Using PBEsol in GPAW 26.7.0, we look for the biaxial strain in the (001) plane at which LiMg2Pt (Heusler) has a density of 6.405 g/cm³, give or take 0.004 g/cm³. Runs are limited to -1, -0.5, 0, +0.5 and +1 %, and no other setting can be chosen.

At +1 %, the first calculation gives 6.383 g/cm³. So far the result is too low, and stretching a crystal usually lowers its density. The search therefore moves to +0.5 %, on the side that corrects this, and obtains 6.405 g/cm³. The result is within the tolerance, which ends the search.